This section determines the share of Se replaced by S required for CdSe (zinc blende) to reach a Debye temperature of 175.4 K within 2.0 K. All runs were performed in SIESTA at the PBE level. The runs are restricted to the settings 0, 25, 50, 75 and 100 %.

An initial calculation at 50 % resulted in 191.1 K. The value exceeds the target, and with a single point the direction of change is unknown. A second calculation at 100 % gave 213.2 K. A linear estimate from the last two results places the target near 14 %. The closest available setting is 25 %, which gave 185.1 K. The last step went in the right direction but not far enough, so the next run was made further on, at 0 %. It gave 175.5 K. This lies within the tolerance, and the search was completed.